I want the biaxial strain in the (0001) plane at which the volume per atom of MgGeN2 (R3m) reaches 12.83 Å³, within 0.02 Å³. I calculate it with MACE-MPA-0 in MACE. Runs are possible at -0.75, 0, +0.75 and +1.5 % only.

First run, at 0 %: 12.51 Å³. Current result: too low. Because stretching a crystal usually gives it more volume, the next setting is +0.75 %. It gives 12.67 Å³. From a straight line through the last two runs: about +1.50 %. Next run at +1.5 %, the closest I can use. Result: 12.82 Å³. This is close enough to 12.83 Å³. The search ends after three runs.